The aim is to find the biaxial strain in the (111) plane at which MgO (rock salt) reaches an in-plane stress of -11.02 GPa, to within 0.90 GPa. We use PET-OMAD-S calculations, run in UPET 0.3.1. We can only run the calculation at -2.4, -1.2, +1.2 and +2.4 %.

The starting point is +1.2 %, with a result of 4.55 GPa. So far the result is too high. We know that more stretching needs more tensile stress, and that points the search toward -1.2 %. The run with -1.2 % gave -5.06 GPa.

Drawing a straight line through the last two results puts the target at about -2.7 %. We run at -2.4 %, the closest setting available, and get -10.39 GPa. This is close enough to the target of -11.02 GPa, and the search ends after three runs.